At what biaxial strain in the (0001) plane does Pt2SnS6 (P-31m) reach a band gap of 0.79 eV, to within 0.03 eV? Calculations with LDA in FLEUR MaX-R8.1 answer this. Structures were not relaxed in these runs but taken from a prior relaxation with PBE+D3(BJ). The runs are restricted to -2, -1, 0, +1 and +2 %. No other settings can be used.

Starting at −2 %, the result is 1.06 eV. The first setting tried sits at the edge of the range, and the result was too high. Only settings on one side are left to try. 0 % comes next and yields 0.80 eV. That is within the tolerance, and the search is complete.